Which pressure gives NaPTeSe (P3m1) a density of 3.4 g/cm³? The tolerance is 0.1 g/cm³. Runs with MACE-MPA-0 in MACE settle this. The permitted settings are 0, 1.5, 3 and 4.5 GPa. Runs at other settings are not possible.

The search starts at 3 GPa. The value there is 3.7 g/cm³. The value so far is too high. It is known that pressure raises the density. The next setting is chosen on the side this points to. That setting is 0 GPa. It gives 3.4 g/cm³. The tolerance is met. The search is complete after two runs.